We look for the share of Si replaced by Sb that brings the lattice parameter c of ZrTi2TaSi8 (Pmm2) to 14.163 Å, allowing a tolerance of 0.010 Å. The calculations use MACE-MPA-0 in MACE. Calculations are available only at 0, 3.12, 6.25 and 12.5 %, so the answer has to be one of these settings.

We begin at 0 % and obtain 13.870 Å. The first run used a setting at the end of the available range, and its result was too low. Only settings on one side therefore remain, and the next to try is 6.25 %, which gives 13.973 Å.

The last step went the right way but not far enough, so we move on to 12.5 %. It gives 14.164 Å. That is close enough to 14.163 Å, and the search stops after three runs.